We want to find the biaxial strain in the (001) plane at which Mg2SeS (P-4m2) attains a volume per atom of 24.60 Å³, to within 0.02 Å³. This is done with a series of calculations using r2SCAN in VASP. The settings available for the runs are limited to 0, +1.2, +2.4 and +3.6 %.

Starting at +1.2 %, we obtain 24.48 Å³.

The result up to this point is too low. It is known that stretching a crystal usually gives it more volume, so the setting has to be shifted accordingly, and with +3.6 % the calculation gives 24.68 Å³.

Drawing a straight line through the two latest results, we expect the target near +2.6 %. We therefore run at +2.4 %, the closest setting available, and obtain 24.60 Å³.

That is within the tolerance around the target of 24.60 Å³, which brings the search to an end.